At which share of Fe replaced by Al does the density of FeCo (CsCl type) reach 6.273 g/cm³, within 0.100 g/cm³? We answer this with WC calculations in SIESTA 5.4.2. Only the settings 0, 33.3, 66.7 and 100 % are available for runs.

The first run, at 0 %, gives 8.546 g/cm³.
The first result, taken at an end of the range, was too high. That leaves settings on one side only, so we go on with 33.3 %, which yields 7.758 g/cm³.
A linear estimate from the last two runs points to about 96 %, so we run at 100 %, the closest setting, and get 6.285 g/cm³.
That is close enough to 6.273 g/cm³, so we stop.